The target is a band gap of 2.776 eV for GaAlN2 (P3m1), with a tolerance of 0.005 eV. We vary the strain along [1-100] under uniaxial stress and compute each setting with PBEsol in VASP 6.6.1. Runs are possible only at 0, +0.5, +1 and +1.5 %, and the search therefore stays within this set.

The first run, at +1.5 %, gives 2.743 eV. The first run uses the outermost setting and returns a value that is too low, so every remaining candidate lies on one side of it. The next run uses +1 % and gives 2.776 eV. This lies within the tolerance, and the search ends after two runs.